The question is at which strain along [0001] under uniaxial stress the uniaxial stress of GaInS3 (R-3) comes to −1.7 GPa, within 0.2 GPa. The runs use r2SCAN+D3(BJ) in the unnamed plane-wave code. Calculations can be done at -1.5, -0.75, +0.75 and +1.5 % and at no other setting.

The search starts at +0.75 %. The result is 0.9 GPa.

Result so far: too high. From physics, more stretching needs more tensile stress. The search therefore continues with −1.5 %, which gives −1.8 GPa.

At −1.5 %, the result is −1.8 GPa. The target is met after two runs.